With PBE in the unnamed plane-wave code, 14 crystals of four elements are calculated one at a time until a Young's modulus within 7.0 GPa of 199.2 GPa is found. The table below lists the mean nearest-neighbour distance of each candidate, taken from earlier calculations.

```json
[
  {"candidate": "Al6Sb3AsP2 (P31m)", "mean nearest-neighbour distance (Å)": 2.49},
  {"candidate": "Sr2HfTiO6 (Amm2)", "mean nearest-neighbour distance (Å)": 2.08},
  {"candidate": "GaInBAs3 (P3m1)", "mean nearest-neighbour distance (Å)": 2.32},
  {"candidate": "KHf2TiO6 (Fm-3m)", "mean nearest-neighbour distance (Å)": 2.22},
  {"candidate": "NaLiNb2O6 (R3)", "mean nearest-neighbour distance (Å)": 1.97},
  {"candidate": "LaZnNiSi (Cmmm)", "mean nearest-neighbour distance (Å)": 2.56},
  {"candidate": "Rb3KHg2O4 (Amm2)", "mean nearest-neighbour distance (Å)": 2.30},
  {"candidate": "HfTiPb2O6 (P4/mmm)", "mean nearest-neighbour distance (Å)": 2.16},
  {"candidate": "MgHgTeSe (P3m1)", "mean nearest-neighbour distance (Å)": 2.72},
  {"candidate": "Na4MgTe2Cl2 (I4/mmm)", "mean nearest-neighbour distance (Å)": 2.80},
  {"candidate": "Sc3Ga2InN6 (R3)", "mean nearest-neighbour distance (Å)": 2.03},
  {"candidate": "ScAlGa2N4 (Pm)", "mean nearest-neighbour distance (Å)": 1.95},
  {"candidate": "LaZr2CuO6 (P4/mmm)", "mean nearest-neighbour distance (Å)": 2.22},
  {"candidate": "Sr3MgNb2O9 (P-3m1)", "mean nearest-neighbour distance (Å)": 2.14}
]
```

Earlier work on crystals of four elements shows that a larger mean nearest-neighbour distance is mostly found together with a lower Young's modulus, and this is used to direct the search.

The search starts with Na4MgTe2Cl2, which gives 33.4 GPa.

Since the value lies below the target, Sr3MgNb2O9 is chosen for its smaller mean nearest-neighbour distance of 2.14 Å. Its result is 195.3 GPa.

This is the crystal that was sought, and the search ends.